## Finding the pressure that gives ZrSiC2 (P3m1) a chosen mean nearest-neighbour distance

For ZrSiC2 (P3m1), the task is to find the pressure at which the mean nearest-neighbour distance equals 1.9736 Å to within 0.0010 Å. The runs below are PET-OMat-S+D3(BJ) calculations done in UPET. The runs can only be made at the following settings: 0, 3, 6 and 9 GPa.

As a starting point, we take 6 GPa. The result is 1.9635 Å.
We know that pressure usually brings the atoms closer together. With the current value too low, this points to 3 GPa as the next setting, which gives 1.9730 Å.
This meets the tolerance, and the search finishes.